**Search over biaxial strain in the (001) plane for a wanted density in Zn3CdTe4 (Cm)**

For Zn3CdTe4 (Cm), find the biaxial strain in the (001) plane that gives a density of 5.69 g/cm³, within 0.01 g/cm³. Method WC, program SIESTA. Runs are possible only at -2.25, -1.5, -0.75 and 0 %.

Beginning at 0 %: 5.65 g/cm³. So far the value is too low. It is known that stretching a crystal usually lowers its density, so the next run uses -1.5 % and gives 5.73 g/cm³. By a linear estimate the target lies at about -0.75 %. Next run at -0.75 %, the nearest setting: 5.69 g/cm³. This lies within tolerance. No further runs are needed.